### Pressure as a control on the mean nearest-neighbour distance of MgS (rock salt)

At which pressure does the mean nearest-neighbour distance of MgS (rock salt) reach 2.4846 Å, within 0.0060 Å? I answer this question with calculations using PET-MAD-S 1.6 in UPET. The available data are limited to the settings 0, 5, 10 and 15 GPa.

I started the search at 0 GPa, where the value comes out as 2.6036 Å. The search has so far produced a value that is too high. As pressure usually brings the atoms closer together, the setting to try next is 10 GPa. Its result is 2.5170 Å. From the last two runs, a linear estimate puts the target at roughly 13.7 GPa. At 15 GPa, the nearest available setting, the result is 2.4829 Å. With this result inside the tolerance, no further runs are needed. The search took three runs.